### Finding the strain along [100] under uniaxial stress that gives Ag4SiGeS6 (P1) the wanted volume per atom

We look for the strain along [100] under uniaxial stress that brings the volume per atom of Ag4SiGeS6 (P1) to 21.71 Å³, to within 0.01 Å³, calculating with r2SCAN in VASP. Only the settings -2, -1, 0, +1 and +2 % were available for the calculations.

At 0 %, the first calculation gives 21.65 Å³.

The value so far is too low. Since stretching a crystal usually gives it more volume, the next setting should lie on the side that corrects this, so we try +2 %, which gives 21.78 Å³.

From the last two runs, a linear estimate gives about +0.9 %. We take the nearest available setting, +1 %, and obtain 21.71 Å³.

With this result inside the tolerance, we can stop the search.